The target is an ionisation energy of 5.282 eV, with a tolerance of 0.100 eV, and the candidates are 16 films with (11-20) faces. Their ionisation energy is calculated one by one with r2SCAN in the unnamed code.

The following table collects the band gap of every candidate, taken from earlier calculations.

| candidate | crystal structure | film | band gap (eV) |
|---|---|---|---|
| MgZnSe2(11-20) | P3m1 | 10.4 Å | 2.861 |
| Zn5Te3S2(11-20) | R3m | 4.1 Å | 3.087 |
| Al2O3(11-20) | R-3 | 7.2 Å | 4.340 |
| YScInN3(11-20) | P3m1 | 6.7 Å | 1.220 |
| LiCuS(11-20) | P6_3/mmc | 3.9 Å | 2.724 |
| ZnSe(11-20) | R3m | 4.0 Å | 3.080 |
| GaInSbN(11-20) | R3m | 3.9 Å | 1.747 |
| Zn4SeS3(11-20) | P3m1 | 7.7 Å | 3.059 |
| In5Sb2P3(11-20) | R3m | 6.5 Å | 0.746 |
| Cd2TeSe(11-20) | P3m1 | 9.1 Å | 1.927 |
| ZnCdTe2(11-20) | P3m1 | 11.0 Å | 2.055 |
| MgZnSeS(11-20) | P3m1 | 12.1 Å | 2.999 |
| SrCaCu2P2(11-20) | P-3m1 | 8.0 Å | 0.946 |
| Ge3Sn(11-20) | P3m1 | 8.3 Å, H-capped | 1.384 |
| GaInS3(11-20) | R3c | 6.4 Å | 1.606 |
| ZnBe3Te2S2(11-20) | R3m | 5.8 Å | 1.981 |

Among films with (11-20) faces, earlier results show that those with a larger band gap mostly also have a higher ionisation energy. This trend guided the choice of candidates.

As a starting point, In5Sb2P3(11-20) is calculated, giving an ionisation energy of 5.162 eV. As this is below the target, the next candidate is YScInN3(11-20), whose band gap of 1.220 eV is larger. Its calculation yields 3.876 eV. Against the rule of thumb, YScInN3(11-20) lies further from the target than the previous candidate. Evidently the band gap is not all that counts, and further candidates are considered. Since the result lies below the target, the next candidate should have a larger band gap. This is MgZnSe2(11-20), with 2.861 eV, and its calculation gives 6.216 eV. The last two results define a straight line that reaches the target at a band gap of about 2.206 eV. Of the candidates not yet calculated, ZnCdTe2(11-20) (2.055 eV) is closest, and its result is 5.538 eV. A linear estimate from the two most recent results places the target near a band gap of 1.751 eV. Among the crystals left, GaInSbN(11-20), with 1.747 eV, is closest and yields 5.274 eV. This value meets the target within the tolerance, so this crystal is the one being looked for.